Which of 9 crystals of three elements has an elastic constant C44 of 56 GPa, within 5 GPa? Candidates are calculated one at a time with PBE in Quantum ESPRESSO.

Each candidate's volume per atom, as obtained in earlier calculations, is given here.

```
candidate  structure  volume per atom (Å³)
ZrHf3N4        Pm-3m                  11.8
Si5SnC6         P3m1                  11.4
SiPbO4         F-43m                  24.8
ScInN2        P4/nmm                  12.2
NaNbSe2     P6_3/mmc                  20.8
Ca2PbF6        P-3m1                  15.3
Cs2GeF6        Fm-3m                  21.6
Ga3As2P         P3m1                  22.8
Al2NiRu       P4/mmm                  12.9
```

Among crystals of three elements, earlier results show that a larger volume per atom mostly goes with a lower elastic constant C44. This guides the choice of candidates.

Si5SnC6 comes first and gives 128 GPa. The result lies above the target, so the search moves to a larger volume per atom. NaNbSe2, at 20.8 Å³, gives 32 GPa. Since the value is too low, the next candidate is Ca2PbF6, whose volume per atom is smaller (15.3 Å³). Result: 38 GPa. To raise the result, Al2NiRu is tried, with a smaller volume per atom of 12.9 Å³. It gives 107 GPa. The search ended without a match. Based on the results so far and the search rule, the wanted crystal should have a volume per atom between 12.9 Å³ and 15.3 Å³, but no untried candidate falls in that range. The closest result was that of Ca2PbF6, at 38 GPa.